**Screening crystals that contain tellurium for a chosen mean nearest-neighbour distance**

This search covers 13 crystals that contain tellurium. The target is a mean nearest-neighbour distance of 2.8112 Å, within 0.0200 Å, and each candidate gets its own PBE run in GPAW. The mean atomic mass of each candidate is already known:

```
candidate           mean atomic mass (u)
MgZn2TeSe2 (P3m1)                  73.43
Ge3SnTe3Se (Cm)                    99.80
GeSnTeSe (P4mm)                    99.48
Sr2NiTeO6 (C2/m)                   45.75
SrLi3AlTe4 (P-43m)                 71.76
BaPb3Te4 (Pm-3m)                  158.67
Pt3Te2Se4 (C2/m)                  128.48
MgZnTe2 (P3m1)                     86.22
Mn2TeO (P-6m2)                     63.37
Mg2TeSe (P-6m2)                    63.80
Cd5Te4Se (C2/m)                   115.14
NiPdTe4 (C2/m)                    112.59
Sn4Te2SeS (P2/m)                  105.13
```

In crystals that contain tellurium, a larger mean nearest-neighbour distance mostly goes with a higher mean atomic mass, according to earlier results. This guides the search.

For Sn4Te2SeS, the first candidate, the mean nearest-neighbour distance is 3.0261 Å. Too high. Next is MgZn2TeSe2, whose mean atomic mass is lower, at 73.43 u. The result is 2.5262 Å. The linear estimate is a mean atomic mass of about 91.50 u. The closest remaining candidate is MgZnTe2, at 86.22 u, which gives 2.7207 Å. Fitting a straight line to the last two results points to about 92.17 u in mean atomic mass. Among those left, GeSnTeSe is nearest with 99.48 u. Its result is 2.8010 Å. This crystal is the one we were looking for.